The aim is to find the biaxial strain in the (100) plane at which Ni3PtSi4 (Pm) has a mean nearest-neighbour distance of 2.317 Å to within 0.001 Å. Each run is a PBE calculation in CP2K. Calculations are available only at -1.5, -1, -0.5 and 0 %.

The search begins at 0 %, with a result of 2.324 Å. The search moves to −1 %, because the value is too high and stretching a crystal usually moves its atoms apart. The result there is 2.317 Å. With the result this close to 2.317 Å, within the tolerance, no further runs are needed. The search took two runs.